## Matching a target formation energy within crystals of space group P-42_1m

The target is a formation energy of −1.448 eV/atom, within 0.070 eV/atom, among 13 crystals of space group P-42_1m. We evaluate the candidates singly with PBEsol in VASP.

We start from the mean atomic mass, which the table gives for each candidate.

```
candidate     mean atomic mass (u)
Y2Si3N4O3                       31
TaVO4                           49
VInO4                           38
IrWO4                           73
ZrHfN                           95
BaTeS2                          82
RuPbO4                          62
TaWO4                           71
BaTe2S                         106
HfAg4Se2S2                      92
AlBiO4                          50
Ag4GeSe2S2                      81
Zn2Cd2TeSeS2                    78
```

Earlier work on crystals of space group P-42_1m shows the formation energy mostly rising together with the mean atomic mass, so candidates with a higher mean atomic mass are expected to have a higher formation energy.

1. We begin with AlBiO4, which gives −1.668 eV/atom.
2. The value falls short, so we move to TaWO4, with a higher mean atomic mass of 71 u. It returns −2.330 eV/atom.
3. Contrary to the rule of thumb, TaWO4 takes the value further from the target. The mean atomic mass alone does not decide the outcome, and we continue. Since the value lies below the target, we choose a higher mean atomic mass and calculate ZrHfN (95 u), which gives −1.406 eV/atom.

That meets the target of −1.448 eV/atom: ZrHfN gives −1.406 eV/atom, after three runs in total.